The task is to find the strain along [100] under uniaxial stress for which the volume per atom of SiO2 (rutile) equals 7.778 Å³, allowing 0.007 Å³. Runs are done with PBEsol in VASP 6.6.1. Calculations are limited to the settings -3, -2, -1 and 0 %.

Run 1, at 0 %, gives 7.867 Å³. −2 % next, because the value is too high and stretching a crystal usually gives it more volume. Result: 7.795 Å³. Moving on in the same direction to −3 %, since the last step fell short, gives 7.758 Å³. The target of 7.778 Å³ lies between the results of the neighbouring settings −3 % and −2 %. Both fall outside tolerance, so the search stops here. −2 % is the nearer, at 7.795 Å³. A straight line between them meets the target at roughly −2.5 %.